Which of the crystals of space group Pm has the maximum zone-centre phonon frequency without LO shift we want

Which of 11 crystals of space group Pm has a maximum zone-centre phonon frequency without LO shift of 915.0 cm⁻¹, within 20.0 cm⁻¹? To find out, we run PBEsol calculations in Quantum ESPRESSO 7.5, one candidate per run.

So we start from what earlier calculations give for the volume per atom of each candidate:

```
candidate   volume per atom (Å³)
MgZnO2                    11.829
TaSbO5                    13.725
Zn3CdSeS3                 21.241
Mg2ZnCdSe4                25.641
MgBe3O4                    8.046
Al3InN4                   11.601
YAlIn2N4                  14.520
B4PN3                      7.264
MgZn3O4                   11.810
ScAl2GaN4                 11.587
Mg2ZnCdO4                 12.854
```

So for crystals of space group Pm, earlier results say the volume per atom and the maximum zone-centre phonon frequency without LO shift mostly move in opposite directions. A larger volume per atom tends to mean a lower maximum zone-centre phonon frequency without LO shift, and we pick on that basis.

First up is Mg2ZnCdO4, at 578.3 cm⁻¹. Below the target. Next is B4PN3, whose volume per atom is smaller at 7.264 Å³, giving 1079.0 cm⁻¹. Drawing a straight line through these two points, the target falls near a volume per atom of 9.095 Å³. Closest among the remaining crystals is MgBe3O4 (8.046 Å³), which gives 902.7 cm⁻¹. That matches 915.0 cm⁻¹, so the search ends here after three runs.